## Which of the crystals of space group I-4m2 has the wanted band gap

We look for a band gap of 6.3 eV, within 0.2 eV, among 8 crystals of space group I-4m2. The candidates are calculated one after the other with r2SCANh, run in VASP 6.6.1. A different method, PBEsol, was used to relax the structures first. The mean atomic mass of every candidate is known beforehand and is shown below.

| candidate | mean atomic mass (u) |
|---|---|
| LaGdAs2O8 | 47.83 |
| Cd5TeSe2S2 | 91.17 |
| MgScS2I | 52.06 |
| GaTlAsP | 95.00 |
| MgScTe2I | 90.27 |
| Zn3Te2Se | 88.39 |
| ZrHfSi2O8 | 37.82 |
| MgScSe2I | 70.82 |

For crystals of space group I-4m2, earlier results suggest a pattern. Where the mean atomic mass is higher, the band gap is mostly smaller. We let this guide the search.

First in line is Zn3Te2Se. The calculated band gap is 2.3 eV. The result falls short of the target. So we look for a lower mean atomic mass and take LaGdAs2O8, with 47.83 u. Its result is 5.4 eV. The value is below the target. We therefore choose ZrHfSi2O8, which has a lower mean atomic mass of 37.82 u, and obtain 6.4 eV. This is within the tolerance of the target, so this crystal is the one we were looking for.